### Determination of the strain along [0001] under uniaxial stress at which Sc2AlGaO6 (P-6m2) attains a specified minimum direct gap

The strain along [0001] under uniaxial stress at which the minimum direct gap of Sc2AlGaO6 (P-6m2) reaches 3.309 eV, within 0.010 eV, is sought. It is determined by calculations with PBEsol in VASP. Only the settings -1.6, -0.8, 0, +0.8 and +1.6 % can be used for runs.

A first calculation is made at 0 %, with the result 3.349 eV. The value is above the target, and the direction of change is not yet known, so +0.8 % is tried next. It gives 3.286 eV. Although the target of 3.309 eV lies between the results for the adjacent settings 0 % and +0.8 %, both results are outside the tolerance, and the search is closed without a match. The closest value, 3.286 eV, is obtained at +0.8 %. Interpolating linearly between the two results gives about +0.51 % for the target.